Calculations with PBEsol in ABINIT are run on one candidate at a time to find which of 11 crystals that contain gallium has a minimum direct gap of 1.1 eV, within 0.1 eV. The formation energy of each candidate, from earlier calculations, is listed below.

| candidate | structure | formation energy (eV/atom) |
|---|---|---|
| YGa2InN4 | R3m | −0.4254 |
| Ga6AsN5 | P31m | −0.4315 |
| GaAlAs2 | Cm | −0.3714 |
| LuGaO3 | cubic perovskite | −2.3927 |
| KGaSnO4 | P6_3 | −1.6709 |
| GaBN2 | P3m1 | −0.5939 |
| GaInAsP | P3m1 | −0.2345 |
| Al4GaSb5 | Cm | −0.1191 |
| GaInBP3 | P3m1 | −0.0230 |
| Sc2GaInO6 | Cm | −2.6324 |
| AlGa3B2N6 | Cm | −0.7469 |

For crystals that contain gallium, earlier data link a higher formation energy to a smaller minimum direct gap in most cases, and this steers the selection.

1. The first candidate is Sc2GaInO6, with a minimum direct gap of 3.5 eV.
2. Above target. Next is AlGa3B2N6, whose formation energy is higher, at −0.7469 eV/atom. It returns 2.8 eV.
3. As the value is above the target, Al4GaSb5 is chosen next for its higher formation energy of −0.1191 eV/atom. It yields 1.1 eV.

The result is close enough to the target, and the search among crystals stops here.